Target: minimum direct gap of 4.490 eV for BN (P-6m2), within 0.010 eV. Setting to vary: biaxial strain in the (0001) plane. Calculations with rev-vdW-DF2 in VASP. The available settings are -3, -2, -1 and 0 %. Nothing in between can be run.

Run 1, at 0 %, gives 4.409 eV. The first run used the setting at one end of the range. Its value was too low. Only settings on one side are left, so -1 % is next. It gives 4.490 eV. This meets the target of 4.490 eV. Done after two runs.